### Adjustment of biaxial strain in the (001) plane to reach a target effective hole mass in ZnGeN2 (Pna2_1)

For ZnGeN2 (Pna2_1), the biaxial strain in the (001) plane is sought at which the effective hole mass equals 0.403 mₑ within a tolerance of 0.005 mₑ. The effective hole mass is calculated with LDA using SIESTA 5.4.2. Calculations are available only at 0, +1.5, +3 and +4.5 %.

The search begins at +1.5 %, where the result is 0.443 mₑ. This is above the target. As a single run does not show which direction to take, a second run is made at 0 %. It gives 0.493 mₑ. A linear estimate from the last two runs places the target at about +2.7 %. The run is made at +3 %, the nearest available setting, and gives 0.404 mₑ. The result meets the target of 0.403 mₑ within the tolerance, so the search stops after three runs.